# Finding the pressure at which Al2SbP (R3m) attains a chosen density

I sought the pressure at which the density of Al2SbP (R3m) reaches 3.382 g/cm³ within 0.005 g/cm³, using RPBE calculations in VASP 6.6.1. Calculations can be carried out only at the following settings: 0, 0.5, 1 and 2 GPa.

The initial calculation at 0 GPa resulted in 3.325 g/cm³. Given that pressure raises the density, and that the value so far was too low, the appropriate next setting was 0.5 GPa. At this setting I found 3.353 g/cm³. The last two runs, joined by a straight line, point to about 1.02 GPa. At 1 GPa, the closest available setting, I obtained 3.381 g/cm³. This lies within the tolerance around the target of 3.382 g/cm³, so I ended the search after three runs.